**The volume per atom of Be3AlBi2P (P-6m2) as a function of pressure**

The aim was to find the pressure at which the volume per atom of Be3AlBi2P (P-6m2) came to 19.3 Å³, within 0.1 Å³. The runs used SevenNet-0 in SevenNet. Only a fixed set of settings was available for the simulations: 0, 2, 4 and 8 GPa.

A first calculation at 0 GPa yielded 19.9 Å³.

The value so far was too high. Since pressure lowers the volume per atom, the next run used 2 GPa, which gave 19.4 Å³.

The value was within the tolerance of the target, which ended the search after two runs.